We set out to find which pressure gives MgZn2O3 (P3m1) a mean nearest-neighbour distance of 1.9573 Å, within 0.0030 Å, by calculating with PBE in GPAW. The calculations can only be run at a fixed set of settings, however: 0, 4, 8, 12 and 16 GPa.

We begin at 12 GPa, which yields 1.9414 Å.

So far the value is too low. Since pressure usually brings the atoms closer together, the next setting to try is 4 GPa, which gives 1.9746 Å.

A straight line through the last two runs reaches the target at about 8.2 GPa. The nearest available setting is 8 GPa, which gives 1.9571 Å.

That is within the tolerance, so the search stops here.

The table that follows brings together every run mentioned so far, in the order in which it was made.

```
pressure (GPa)  mean nearest-neighbour distance (Å)
12                                           1.9414
4                                            1.9746
8                                            1.9571
```